We have 16 crystals that contain tungsten. We want one with a Debye temperature of 274 K, give or take 20 K. Each candidate is calculated in turn with PET-MAD-S 1.6 in UPET.

For each candidate, the mean atomic mass is already known:

```
candidate                 mean atomic mass (u)
WO3 (R-3c)                                  58
AgWO3 (cubic perovskite)                    68
WMoB4 (P-3m1)                               54
HfWSiC (R3m)                               101
Li2ZrWO6 (R3)                               38
Ta2W3MoN6 (Amm2)                            91
VWSiC (Pmm2)                                69
BaW2S6 (C2/m)                               77
AlCuW2O8 (C2/c)                             49
NbW (CsCl type)                            138
TiWGeC (R3m)                                79
NbWSiC (P3m1)                               79
TaNbW2S5O3 (Cm)                             71
TiAl2W (P4/mmm)                             71
VWC2 (Pmm2)                                 65
NbWCO (Pmma)                                76
```

Earlier results for crystals that contain tungsten show a trend. Those with a higher mean atomic mass mostly have a lower Debye temperature. We use this to guide the choice.

1. The search begins with Ta2W3MoN6, which gives 453 K.
2. Too high. The next choice is NbW, whose mean atomic mass is higher, at 138 u. Its result is 268 K.

With 268 K, NbW reaches the target of 274 K. The search ends after two runs.